**Searching crystals that contain tin for a target formation energy**

The question here is which of 14 crystals that contain tin has a formation energy of -0.4912 eV/atom, within 0.1000 eV/atom. We calculate the formation energy one candidate at a time, with PBEsol in VASP.

Each candidate's volume per atom is known from previous calculations and is listed below.

| candidate | structure | volume per atom (Å³) |
|---|---|---|
| HfSnO4 | P-42_1m | 12.311 |
| SrCaSn | Pnma | 33.785 |
| NiAu3Sn4 | Pmma | 20.926 |
| CaHfSnPbO6 | Pmm2 | 13.640 |
| Si7Sn | Cmm2 | 22.817 |
| LiAlSn2O6 | Pmm2 | 12.159 |
| Sn5Te2S3 | R-3m | 26.395 |
| Ta2MnSnO8 | C2/m | 14.368 |
| Si3Ge5Sn2 | R3m | 24.021 |
| YZnSn | Ima2 | 22.193 |
| SiSn3Se4S4 | P1 | 27.808 |
| Zr4Ge3Sn | P3m1 | 21.334 |
| In4Au4Sn3Sb | Pm | 24.177 |
| CdSnS3 | R32 | 21.992 |

For crystals that contain tin, earlier calculations suggest that volume per atom and formation energy tend to rise together. The choice of the next candidate follows this trend.

1. For SiSn3Se4S4, the first candidate, we get -0.3656 eV/atom.
2. The result is above the target. Next is In4Au4Sn3Sb, whose volume per atom is smaller at 24.177 Å³, and it comes out at -0.1820 eV/atom.
3. This did not go as the rule of thumb suggested: In4Au4Sn3Sb took us further from the target, so there is more to it than the volume per atom. We need to come down, so we try YZnSn, whose volume per atom of 22.193 Å³ is smaller. The calculation gives -0.5296 eV/atom.

This is the crystal we were looking for, and the search ends here.